Finding a crystal with a set maximum zone-centre phonon frequency without LO shift among crystals of three elements

Our task is to find, among 10 crystals of three elements, a crystal whose maximum zone-centre phonon frequency without LO shift is 307 cm⁻¹, within 10 cm⁻¹. Each candidate is calculated in turn with SevenNet-0, using SevenNet. For each candidate, the table lists the mean nearest-neighbour distance from earlier calculations.

```json
[
  {"candidate": "Sc3In2N5", "structure": "Immm", "mean nearest-neighbour distance (Å)": 2.277},
  {"candidate": "Sc2SiGe", "structure": "Amm2", "mean nearest-neighbour distance (Å)": 2.641},
  {"candidate": "Sc4InN5", "structure": "R-3m", "mean nearest-neighbour distance (Å)": 2.261},
  {"candidate": "ThSbSe", "structure": "P4/nmm", "mean nearest-neighbour distance (Å)": 3.025},
  {"candidate": "TaW3Mo3", "structure": "Cm", "mean nearest-neighbour distance (Å)": 2.641},
  {"candidate": "CdPb2F6", "structure": "I4/mmm", "mean nearest-neighbour distance (Å)": 2.324},
  {"candidate": "FePI", "structure": "Pmn2_1", "mean nearest-neighbour distance (Å)": 2.396},
  {"candidate": "Cd2AsI", "structure": "P3m1", "mean nearest-neighbour distance (Å)": 2.715},
  {"candidate": "CoNi3Si2", "structure": "Pmc2_1", "mean nearest-neighbour distance (Å)": 2.309},
  {"candidate": "TaNb3N4", "structure": "Imm2", "mean nearest-neighbour distance (Å)": 2.179}
]
```

Among crystals of three elements, a larger mean nearest-neighbour distance has mostly gone together with a lower maximum zone-centre phonon frequency without LO shift in earlier results, and this guides our choice.

1. Our first candidate, ThSbSe, has a maximum zone-centre phonon frequency without LO shift of 135 cm⁻¹.
2. Too low, then, and so the next candidate should have a smaller mean nearest-neighbour distance. We take Cd2AsI (2.715 Å) and find 196 cm⁻¹.
3. The value lies below the target. Moving to a smaller mean nearest-neighbour distance, we calculate Sc2SiGe, whose mean nearest-neighbour distance is 2.641 Å, and get 300 cm⁻¹.

This value is within the tolerance, so this crystal is the one we wanted.